We seek a crystal among 12 crystals that contain nitrogen with an elastic constant C33 of 194 GPa, within 10 GPa. The elastic constant C33 is computed for one candidate at a time. The calculations use PET-OMat-S in UPET. The volumes per atom below are taken from earlier calculations, one per candidate.

| candidate | structure | volume per atom (Å³) |
|---|---|---|
| Hf2CrN3 | P-3m1 | 10.6 |
| Ga3P2N | P3m1 | 17.7 |
| Al5GaN6 | P31m | 10.8 |
| Zr2Hf2NbN5 | R-3m | 11.7 |
| Hf4In2CN | P-3m1 | 17.4 |
| In4As2PN | R3m | 25.2 |
| MgAgN | P6_3/mmc | 14.6 |
| LaAl7N8 | P4/mmm | 10.2 |
| ScV2BrN2 | P-6m2 | 13.3 |
| Zr5SiN8 | R-3m | 12.9 |
| HfVCN | R3m | 10.6 |
| Nb3CN2 | I4/mmm | 11.3 |

Earlier results for crystals that contain nitrogen show a pattern. Those with a larger volume per atom mostly have a lower elastic constant C33. This guides the choice. ScV2BrN2 is calculated first. Its elastic constant C33 is 366 GPa. The result lies above the target. So we move to a larger volume per atom. Hf4In2CN, with 17.4 Å³, gives 224 GPa. A linear estimate asks for a volume per atom of about 18.3 Å³. Of the remaining crystals, Ga3P2N is nearest, with 17.7 Å³. This gives 197 GPa. This matches the target of 194 GPa. The crystal sought is found after three runs.